Let us find, among 10 gallium vacancies, one whose defect formation energy is 2.591 eV within 0.200 eV. We calculate the candidates one by one with PBEsol in VASP 6.6.1.

We start from the maximum shift of a host atom of the candidates, which earlier calculations provide:

```
candidate     crystal structure                                                defect  max. shift of a host atom (Å)
AlGaIn2N4                   I-4                          Ga vacancy, cell of 31 atoms                          0.237
AlGaSbAs                   P3m1                          Ga vacancy, cell of 35 atoms                          0.522
GaIn2As3                  I-4m2                          Ga vacancy, cell of 29 atoms                          0.273
AlGa3As2P2                 P3m1            Ga vacancy (site 3 of 3), cell of 31 atoms                          0.350
AlGa4AsP4                    Cm            Ga vacancy (site 3 of 4), cell of 29 atoms                          0.208
AlGa2Sb2As                 Imm2  Ga vacancy (next to 2 As and 2 Sb), cell of 29 atoms                          0.486
Ga4GeO8                    C2/m            Ga vacancy (6-fold site), cell of 25 atoms                          0.302
Al2Ga2SbAs2P               Fmm2                          Ga vacancy, cell of 31 atoms                          0.626
GaInN2                   Pmc2_1                          Ga vacancy, cell of 31 atoms                          0.299
Ga4SnSe7                     Pc            Ga vacancy (site 3 of 4), cell of 23 atoms                          1.399
```

This trend holds for gallium vacancies in earlier results: a larger maximum shift of a host atom mostly comes with a lower defect formation energy. It helps us decide which candidate to try. Our first calculation is for the Ga vacancy in GaInN2, and it gives a defect formation energy of 7.576 eV. Too high a result points to a larger maximum shift of a host atom, and the Ga vacancy in Al2Ga2SbAs2P, at 0.626 Å, is calculated next, yielding 3.123 eV. Since the result exceeds the target, the next candidate has a larger maximum shift of a host atom. This is the Ga vacancy in Ga4SnSe7 (1.399 Å), which gives 2.734 eV. The result is close enough, so the search can stop here with this crystal.